For CoNiSiGe (Pmm2), we search for the biaxial strain in the (010) plane that brings the strain normal to the plane to −1.611 %, allowing a deviation of 0.300 %. All runs use AM05 in VASP 6.6.1. Only the following settings are available for runs: -2.4, -1.2, +1.2 and +2.4 %.

Starting at +2.4 %, we find −3.471 %. At this stage the value is too low. Physics helps with the next step: a crystal that is stretched in a plane usually gets thinner across it. We therefore choose −1.2 %, which gives 1.470 %.

From a straight line through the last two points we estimate +1.0 %. The closest setting available is +1.2 %, giving −1.600 %. The value falls within the tolerance, so no further runs are needed. In all, the search took three runs.